AlGa5N6 (P31m): setting mean nearest-neighbour distance by share of Ga replaced by In

Search over share of Ga replaced by In for AlGa5N6 (P31m). Target mean nearest-neighbour distance: 2.043 Å ± 0.006 Å. Method PBEsol, program Quantum ESPRESSO. We can compute at 0, 20, 60, 80 and 100 %, and at no setting in between.

Run 1: 0 %, result 1.923 Å.

Too low on the first run, which already used an extreme setting. The search can only continue on the opposite side. 20 % gives 1.938 Å.

The step went the right way but too little. At 60 % the result is 1.976 Å.

The last step helped but fell short. Going on to 100 % gives 2.044 Å.

That meets the target of 2.043 Å within tolerance. Search closed after four runs.

Interpolated setting for exactly 2.043 Å: about 99.4 %.